At which thickness of a film with (110) faces does the ionisation energy of Li3PSe2S2 (Fmm2) reach 5.959 eV, within 0.010 eV? PBE calculations in Quantum ESPRESSO answer this. Calculations are available only at 5.8, 8.7, 11.6 and 14.4 Å.

The first run, at 8.7 Å, gives 5.914 eV.

This is too low, and one run does not show which way to go, so a second run is made at 5.8 Å. It gives 5.451 eV.

The last step went the wrong way, so 11.6 Å, on the other side, is next. It gives 5.928 eV.

Since the last step fell short in the right direction, the search moves on to 14.4 Å. The result is 5.963 eV.

This value is close enough to 5.959 eV, so no further runs are needed. Total: four runs.